The density of BAs (zinc blende) and the biaxial strain in the (110) plane needed to hit the target

My goal was a density of 5.52 g/cm³ for BAs (zinc blende), within 0.02 g/cm³, by adjusting the biaxial strain in the (110) plane. I did the calculations in tblite at the GFN1-xTB level. Runs are possible only at -1.2, 0, +1.2 and +2.4 %.

The first calculation was at 0 %. It came out at 5.45 g/cm³. The last result was too low, and since stretching a crystal usually lowers its density, -1.2 % was the sensible next setting. That run gave 5.56 g/cm³. I ended without a setting that works. -1.2 % and 0 % are adjacent settings whose results bracket 5.52 g/cm³, yet both miss the tolerance. -1.2 % comes closest at 5.56 g/cm³, and interpolating linearly puts the target near -0.8 %.